Matching a target Debye temperature within crystals of space group R-3m that contain nitrogen

Goal: one of 10 crystals of space group R-3m that contain nitrogen with a Debye temperature of 600.41 K, within 9.00 K. Candidates are calculated singly with PET-OMat-S in UPET. Below, each candidate is listed with its mean atomic mass, which I already have.

| candidate | mean atomic mass (u) |
|---|---|
| Ti3Mo2N5 | 40.55 |
| TaMo3N4 | 65.60 |
| Sc2CN | 28.98 |
| Y2Sc5N7 | 35.76 |
| Hf3Mo2N5 | 79.74 |
| Ga4InN5 | 46.37 |
| Sc2Ga2InN5 | 41.42 |
| GaInN2 | 53.14 |
| TaCrN2 | 65.24 |
| Zr3Mo2N5 | 53.56 |

In earlier results for crystals of space group R-3m that contain nitrogen, the Debye temperature mostly went down when the mean atomic mass went up. This guides the search.

The first candidate is Zr3Mo2N5, with a Debye temperature of 482.33 K. Below the target. A crystal with a lower mean atomic mass comes next, Y2Sc5N7 with 35.76 u, giving 759.10 K. Linear estimate from the last two runs: a mean atomic mass of about 45.97 u. Of those left, Ga4InN5 (46.37 u) is nearest and gives 603.47 K. That matches the target of 600.41 K within the tolerance, and I stop after three runs.